Tuning the mean nearest-neighbour distance of Ti2Ta2NbC5 (R3m) through the strain along [0001] under uniaxial stress

The aim of this part of the work was to locate the strain along [0001] under uniaxial stress for which the mean nearest-neighbour distance of Ti2Ta2NbC5 (R3m) equals 2.1792 Å within a tolerance of 0.0004 Å. The calculations were carried out with PBEsol in VASP. Since runs are possible only at -2.25, -1.5, -0.75 and 0 %, the answer is restricted to these values.

We began at 0 %, where the calculation yields 2.1871 Å. It is known that stretching a crystal usually moves its atoms apart. As the current result was too high, this pointed to -1.5 % as the next setting, and the run there gave 2.1817 Å. The straight line defined by the last two results crosses the target at approximately -2.19 %, so the next run was made at -2.25 %, the nearest available setting. It yields 2.1791 Å. This is close enough to the target of 2.1792 Å to fall within the tolerance, which ended the search.